r2SCAN calculations with the unnamed code locate the share of Si replaced by Sn giving Si3GeO8 (P2/m) a lattice parameter a of 4.2286 Å (tolerance 0.0200 Å). The accessible settings are restricted to 0, 33.3, 66.7 and 100 %.

The first run, at 33.3 %, gives 4.3759 Å. This is too high, and one run does not show the direction, so a second run follows at 66.7 %. It gives 4.5311 Å. A straight line through the last two runs reaches the target at about 2 %. The nearest available setting, 0 %, gives 4.2371 Å. This meets the target of 4.2286 Å within tolerance, ending the search after three runs.